We have 12 crystals of space group C2 and want the one with a density of 6.3 g/cm³, allowing 0.2 g/cm³. The density is calculated with vdW-DF-cx in SIESTA 5.4.2 for one candidate at a time. We already know the mean atomic mass of all candidates. They are listed below.

```
candidate    mean atomic mass (u)
BaCa3Pd2O6                  47.20
ZrTaSi2Ge2                  78.93
Te2Se                      111.39
Cd4IN6Cl                    58.00
TiNiP2S6                    36.09
Ba3CaPd2O6                  63.41
LuScSi2O7                   35.28
Zn2Sn2As3P                  77.99
HfTaSi2Ge2                  93.48
SeS                         55.52
TiTaSi2Ge2                  71.71
LaYAg2W4O16                 59.79
```

For crystals of space group C2, a higher mean atomic mass mostly goes with a higher density, according to earlier results. This helps us decide which candidate to try.

Our first run is for TiTaSi2Ge2, which gives 7.8 g/cm³. Too high. Next is SeS, whose mean atomic mass is lower, at 55.52 u. Its result is 4.1 g/cm³. Drawing a straight line through the last two points, we expect the target at a mean atomic mass of about 65.15 u. We pick Ba3CaPd2O6, whose mean atomic mass of 63.41 u is nearest, and get 6.4 g/cm³. That meets the target of 6.3 g/cm³ within the tolerance, so this is the crystal we wanted.